**Screening crystals of the NiAs type for a target volume per atom**

To find which of 16 crystals of the NiAs type had a volume per atom of 17.711 Å³ (tolerance 0.700 Å³), I calculated the volume per atom candidate by candidate using VASP 6.6.1 with r2SCAN. I already had the mean atomic mass for all candidates:

```
candidate	mean atomic mass (u)
CoAs	66.9
TiAs	61.4
WN	98.9
PtSn	156.9
GeTe	100.1
BP	20.9
InBi	161.9
IrPb	199.7
CoAg	83.4
MnP	43.0
LiAu	102.0
AuHg	198.8
FeGe	64.2
CrTe	89.8
LaP	84.9
BeS	20.5
```

Among crystals of the NiAs type, earlier results showed mean atomic mass and volume per atom mostly rising together: a higher mean atomic mass usually meant a larger volume per atom. This guided the choice.

I started with FeGe, which gave 13.613 Å³. Since the value was too low, I went for WN, with a higher mean atomic mass of 98.9 u. It came out at 10.039 Å³. The step to WN led away from the target, against expectation, so the mean atomic mass did not tell the whole story. The search continued. Since the value was too low, I went for InBi, with a higher mean atomic mass of 161.9 u. It came out at 30.996 Å³. From a linear estimate based on the last two results, the target corresponded to a mean atomic mass of roughly 122.0 u. The closest remaining candidate was LiAu, at 102.0 u, which gave 18.342 Å³. With this crystal inside the tolerance, the search was complete after four runs.